### Which of the crystals that contain aluminium has the wanted band gap

We look for a band gap of 2.34 eV, within 0.08 eV, among 11 crystals that contain aluminium. Each candidate gets its own LDA calculation in GPAW. We start from earlier calculations of the mean nearest-neighbour distance. The table gives it for every candidate.

| candidate | mean nearest-neighbour distance (Å) |
|---|---|
| AlInO3 (R-3c) | 1.927 |
| Al6As5P (P3m1) | 2.417 |
| NbAlNi2 (Heusler) | 2.542 |
| Al2Ir (antifluorite) | 2.515 |
| Al2CuAg (P4mm) | 2.635 |
| Al3Ga2 (Immm) | 2.764 |
| AlGa2P3 (I-4m2) | 2.352 |
| MnAl3 (Cu3Au type) | 2.670 |
| AlCuTe2 (I-42d) | 2.543 |
| Al2CdSe4 (I-4) | 2.418 |
| Al4SbAsP2 (P-42m) | 2.420 |

The choice is guided by earlier results. For crystals that contain aluminium, a larger mean nearest-neighbour distance mostly means a smaller band gap.

We start with MnAl3, which gives 0.00 eV. Since the result is too low, the next choice is AlInO3, with a smaller mean nearest-neighbour distance of 1.927 Å. The calculation gives 2.33 eV. This crystal meets the target. No further candidates are needed.